A target elastic constant C44 among crystals that contain antimony

The search covers 9 crystals that contain antimony and looks for an elastic constant C44 of 37.9 GPa, allowing 1.0 GPa. Candidates are calculated singly with PET-MAD-S 1.6, using UPET 0.3.1. The following table gives the volume per atom of the candidates, taken from calculations made earlier.

```
candidate           volume per atom (Å³)
Ag2AuSb (P-3m1)                   19.999
Ga3InSb2As2 (P3m1)                27.281
AlIn2Sb3 (P-3m1)                  26.528
Pb2SbCl (P3m1)                    36.971
In6SbAs3P2 (P3m1)                 28.476
InBSbP (P3m1)                     21.706
InSi2SbO8 (I-4m2)                 10.699
Al6SbAs3N2 (P3m1)                 19.186
Pt4Bi7Sb (R3)                     25.469
```

Among crystals that contain antimony, earlier results show that those with a larger volume per atom mostly have a lower elastic constant C44. This guides the choice of the next candidate. Starting the search, InBSbP is calculated first and gives 27.8 GPa. The result falls short of the target, so the search moves to Ag2AuSb, whose volume per atom of 19.999 Å³ is smaller. It gives 8.1 GPa. Contrary to the rule of thumb, Ag2AuSb lands further from the target, so the volume per atom cannot be the only factor. The search goes on. With the last result too low, InSi2SbO8 is chosen next for its smaller volume per atom of 10.699 Å³. Its calculation gives 97.2 GPa. Following a straight line through the previous two results, the target should lie at a volume per atom near 16.889 Å³. Of the crystals not yet calculated, Al6SbAs3N2 (19.186 Å³) is closest, giving 38.0 GPa. The result matches the target of 37.9 GPa within the tolerance, so the search stops with this crystal.